This search aimed to find the pressure that brings the density of Si5Sn2C (Cmm2) to 3.998 g/cm³, within 0.009 g/cm³. All runs used PET-OMat-S in UPET 0.3.1. Calculations could be set up at 0, 1, 2, 3 and 4 GPa and at no other settings.

The search began at 4 GPa. The result was 4.082 g/cm³. Because pressure raises the density and the last result was too high, the next setting followed directly: 2 GPa. Its run gave 3.994 g/cm³. This was close enough to 3.998 g/cm³, which ended the search after two runs.